The search described here concerns the strain along [010] under uniaxial stress at which the volume per atom of Ti3MoN2 (Imm2) attains 11.888 Å³, allowing a deviation of 0.010 Å³. It relies on calculations with LDA, run in CP2K. The set of permitted settings comprises -1.5, -0.75, 0, +0.75 and +1.5 % and nothing beyond these.

A first calculation is carried out at 0 % and returns 11.914 Å³. The result so far is too high. The relation that stretching a crystal usually gives it more volume determines the side on which the search continues, and the calculation at -1.5 % yields 11.819 Å³.

A linear estimate based on the last two results places the target near -0.41 %. The run is therefore made at -0.75 %, the closest available setting, and yields 11.866 Å³. The settings -0.75 % and 0 % are adjacent among those available, and the target of 11.888 Å³ lies between their results, yet neither result falls within the tolerance. The closer of the two is -0.75 %, with 11.866 Å³. Linear interpolation between the two results places the target at about -0.41 %.